The task is to find which of 15 crystals that contain germanium has a band gap of 2.30 eV, within 0.20 eV. The band gap is calculated for one candidate at a time with G0W0@PBE in VASP 6.6.1. Structural relaxation preceded the calculations and was carried out with PBEsol. For each candidate, the mean atomic mass is known in advance. The values are as follows.

```
candidate     structure  mean atomic mass (u)
KSrGeO3F          P-6m2                    38
ZrGeO4           P2_1/c                    38
SiGe3              C2/m                    61
BaMgGe     half-Heusler                    78
GeSn3O8            C2/m                    46
K2GeF6            P-3m1                    29
SrTi2GeO6          P4mm                    35
GeSnO4           P2_1/c                    43
Si2Ge             I-4m2                    43
ZrGeO4           I4_1/a                    38
Si2GeSnO8          Cmm2                    31
SiGe2SnO8            C2                    35
ZrHf2GeO8          Pmm2                    54
HfGe3O8           P-42m                    44
GeSe2            P3_121                    77
```

The selection relies on a trend seen in earlier results for crystals that contain germanium: a higher mean atomic mass mostly accompanies a smaller band gap.

Starting with BaMgGe, the calculated band gap is 0.35 eV. Since the value falls short of the target, the search moves to a lower mean atomic mass and takes SiGe3 (61 u). Its result is 0.81 eV. The result is too low. The next candidate therefore has a lower mean atomic mass: ZrHf2GeO8, at 54 u, which gives 2.36 eV. With this result the target of 2.30 eV is met within the tolerance, and the search among the crystals ends here.